Screening of crystals of space group P3m1 for a target effective electron mass

The task was to find which of 16 crystals of space group P3m1 had an effective electron mass of 0.34 mₑ, within 0.01 mₑ. The effective electron mass was calculated with LDA in CP2K for one candidate at a time. Before these calculations, all structures had been relaxed with PBEsol. The table below lists the band gap of each candidate, taken from earlier calculations.

```
candidate	band gap (eV)
Al2Ga3InN6	1.168
Ga4InBN6	0.875
Y2GaN3	0.972
ScGaInN3	1.418
Y2GaBN4	0.687
SiC	2.004
Cd4SiGeO8	0.888
YSc2In3N6	1.057
Al3SbAs2	0.355
Zn2Cd2SeS3	0.935
Sc2GaN3	2.268
ScAl2In3N6	0.842
Pb6Te2SeS3	0.667
MgZnCdS3	0.489
Mg2Zn3HgTe6	0.547
Si11Ge	0.353
```

Since earlier results for crystals of space group P3m1 mostly paired a larger band gap with a larger effective electron mass, this was used to decide which candidate to try. For the first candidate, Y2GaBN4, the effective electron mass was 0.16 mₑ. Because the result was too low, the search turned to a larger band gap. ScGaInN3, with a band gap of 1.418 eV, gave 0.34 mₑ. The result was within the tolerance, so this crystal was the one looked for.